The question was at which share of Ga replaced by In the lattice parameter a of Al2Ga3Sb4As (Imm2) reached 4.3202 Å, within 0.0080 Å. It was answered with PET-OMAD-S calculations in UPET. Runs were available for 0, 33.3, 66.7, 83.3 and 100 %, and only for these.

The search began at 0 %, which gave 4.2643 Å.

The value from the first run was too low. That run had used an extreme setting, so all remaining settings lay on one side of it, and 66.7 % came next, giving 4.3726 Å.

Taking a straight line through the previous two runs, the target lay at about 34 %. 33.3 % was the nearest setting available and gave 4.3209 Å.

The result lay within the tolerance of the target, so no further runs were made.